At which biaxial strain in the (001) plane does the density of ScGa2Mo (Pmm2) come to 6.549 g/cm³ within 0.010 g/cm³? This was determined from a series of PET-OMat-S calculations performed with UPET. Runs are available at -1, 0, +1 and +2 % and at no other settings.

We began at 0 %, which yields 6.686 g/cm³. The value obtained so far is too high. Since stretching a crystal usually lowers its density, the next run was made at +2 %, which gives 6.543 g/cm³. This lies within the tolerance, and the search ends here. Interpolated between the calculated settings, the exact value 6.549 g/cm³ lies at approximately +1.92 %.